For HfZn2SnO6 (R3), the biaxial strain in the (11-20) plane is sought that yields a band gap of 2.33 eV, with a tolerance of 0.01 eV. Answers are obtained from PBE calculations carried out with SIESTA. Calculations could be carried out only at -0.8, 0, +0.8 and +1.6 %.

At 0 %, the first result is 2.39 eV. This value is too high, and since a single run does not indicate the direction of change, a second run is made at -0.8 %. It gives 2.44 eV. A linear estimate from the last two runs gives about +0.96 %. The nearest setting that can be used is +0.8 %, yielding 2.33 eV. With this result inside the tolerance, the search is complete after three runs in total.